For CoCu (P3m1), which biaxial strain in the (0001) plane gives an in-plane stress of −2.24 GPa, within 0.40 GPa? We answer this with calculations in GPAW, using PBE. The choice of settings is limited to -1, -0.5, +0.5 and +1 %, and no further values can be calculated.

The first run, at −1 %, gives −4.13 GPa. As things stand the result is too low. We know that more stretching needs more tensile stress, and this points towards +0.5 %. That setting gives 1.86 GPa. From the last two runs, a linear estimate places the target near −0.53 %. The run at −0.5 %, the nearest available, yields −2.00 GPa. This meets the target. The setting sought is −0.5 %, where the value is −2.00 GPa, and three runs were needed to find it.

For reference, the runs are gathered below in the sequence in which they were performed.

| strain (%) | in-plane stress (GPa) |
|---|---|
| −1 | −4.13 |
| 0.5 | 1.86 |
| −0.5 | −2.00 |